Picking one of the films that contain chlorine by its ionisation energy

The goal is an ionisation energy of 5.563 eV, within 0.100 eV. The candidates are 12 films that contain chlorine. We compute them one by one using PBE in GPAW 26.7.0. The structures were relaxed beforehand. That was done with PBEsol.

Here is the band gap of each candidate. We know these from earlier calculations.

```
candidate         crystal structure                    film  band gap (eV)
SrCl2(010)                     Pnnm                  13.3 Å          5.115
Hg2P3Cl(001)                   C2/c                   3.7 Å          1.996
Ca2SbCl(11-20)                 P3m1                   9.2 Å          1.313
PbCl2(010)                     Pnma                   6.7 Å          2.756
Mg2AsCl(11-20)                  R3m                  10.9 Å          0.795
RbBa2PCl2(11-20)              P-6m2                   6.7 Å          0.390
CsCl(110)                 rock salt                   9.7 Å          4.296
Cd2AsCl(11-20)                 P3m1                   8.8 Å          0.727
Al2Ga2P3Cl3(100)                  –  10 Å, P at the surface          1.339
CuCl(110)               zinc blende                   9.4 Å          1.062
Cs2HfCl6(110)                 Fm-3m                  10.9 Å          4.097
KCl(001)                  rock salt                  15.6 Å          4.979
```

Here is a rule of thumb for films that contain chlorine. When the band gap is larger, the ionisation energy is mostly higher, too. Earlier results support this, and we use it to choose. Take PbCl2(010) first. It gives 7.213 eV. Above target. We go to Mg2AsCl(11-20), with its smaller band gap of 0.795 eV, and get 4.508 eV. Draw a straight line through the last two results. It puts the target at a band gap of about 1.560 eV. Of the crystals left, Al2Ga2P3Cl3(100) comes nearest, at 1.339 eV. It gives 5.507 eV. That is close enough to the target. This crystal is the one, and it took three runs to find.